Suppose we need the band gap of AlB3N4 (Pmm2) to be 2.17 eV, to within 0.01 eV. At which pressure does that happen? Calculations with PBE+D3(BJ) in CP2K 2026.2 can tell us. You cannot pick any value you like here. Runs are possible at 0, 0.5, 1, 1.5 and 2 GPa, and at no other settings.

At 0 GPa, the first run comes out at 2.36 eV. With the first run at the end of the range and its value too high, the settings on one side are all that is left. The run with 0.5 GPa gives 2.29 eV. A straight line through the last two runs reaches the target at about 1.36 GPa. The nearest available setting is 1.5 GPa, which gives 2.17 eV. We are now within the tolerance, which ends the search after three runs.